# Screening crystals of space group R3 for a given longitudinal speed of sound

Among 13 crystals of space group R3, the search looks for a longitudinal speed of sound of 7.731 km/s, allowing 0.050 km/s. Each candidate is calculated separately with rigid-ion Morse in LAMMPS. Known values of the mean nearest-neighbour distance, from previous calculations, for all candidates:

| candidate | mean nearest-neighbour distance (Å) |
|---|---|
| Ti2CoNiO6 | 1.9268 |
| Zn4SiGeSn2O12 | 1.9144 |
| MgZn3Si2Sn2O12 | 1.8930 |
| Ti2ZnNiO6 | 1.9233 |
| LiAlSn2O6 | 1.9667 |
| Ti2AlCuO6 | 1.8876 |
| ZrMn2SnO6 | 2.0729 |
| MgZnSiGeO6 | 1.8205 |
| Zn4Si3GeO12 | 1.8083 |
| ZrTiCoNiO6 | 1.9863 |
| Zr2FeCuO6 | 2.0112 |
| Zn4SiGe3O12 | 1.8642 |
| Mg2ZrSiO6 | 1.9051 |

The choice of the next candidate follows a trend from earlier results for crystals of space group R3: where the mean nearest-neighbour distance is larger, the longitudinal speed of sound is mostly lower.

Run 1: ZrMn2SnO6, with a longitudinal speed of sound of 7.155 km/s. Since the value is below the target, the search moves to a smaller mean nearest-neighbour distance. ZrTiCoNiO6, at 1.9863 Å, yields 6.842 km/s. The result for ZrTiCoNiO6 runs against the expected trend. The mean nearest-neighbour distance does not fully determine the outcome. Further candidates follow. Since the value is below the target, the search moves to a smaller mean nearest-neighbour distance. Zn4SiGe3O12, at 1.8642 Å, yields 7.890 km/s. By a linear estimate, the target corresponds to a mean nearest-neighbour distance of about 1.8827 Å. Among the remaining crystals, Ti2AlCuO6 at 1.8876 Å is closest. It gives 7.744 km/s. This matches 7.731 km/s within the tolerance. The search ends here.